For HfSiO4 (F-43m), I need the biaxial strain in the (001) plane that brings the maximum zone-centre phonon frequency without LO shift to 1072 cm⁻¹, within 1 cm⁻¹. The runs use PBE in VASP 6.6.1. Runs are possible at -2.4, -1.6, -0.8 and 0 % only.

The first run, at −1.6 %, gives 1067 cm⁻¹.
That is below the target. I cannot yet tell the direction, so I run −2.4 % as well. Result: 1072 cm⁻¹.
This result is within the tolerance, so no further runs are needed.